**Screening crystals that contain tin for a chosen value of mean nearest-neighbour distance**

Using PBE in GPAW, we calculate the mean nearest-neighbour distance of 10 crystals that contain tin one at a time until one reaches 1.78 Å, within 0.03 Å. The mean atomic mass is already known for every candidate and is listed below:

| candidate | mean atomic mass (u) |
|---|---|
| Hf4TiSiGeSnO16 (Pmmm) | 52 |
| Ge4Sn3Se7 (C2/m) | 86 |
| Cu3Au3Sn2 (R-3m) | 127 |
| TiSi4SnC4 (P3m1) | 33 |
| Si2Ge2SnC (P3m1) | 55 |
| Cu2SnS3 (Cm) | 57 |
| Si3Sn (Fmm2) | 51 |
| Si4GeSn2C5 (Pm) | 40 |
| Si4GeSnN8 (Pm) | 30 |
| Si5Ge2SnC4 (Pmm2) | 38 |

For crystals that contain tin, earlier results indicate that the mean atomic mass and the mean nearest-neighbour distance mostly rise together, with a higher mean atomic mass going with a larger mean nearest-neighbour distance. We let this guide the search.

The search starts with Si5Ge2SnC4, for which the result is 2.07 Å. Since the result is above the target, we turn to a crystal with a lower mean atomic mass, namely Si4GeSnN8 (30 u). It gives 1.78 Å. The search is thus finished after two runs, since this crystal is the one we set out to find.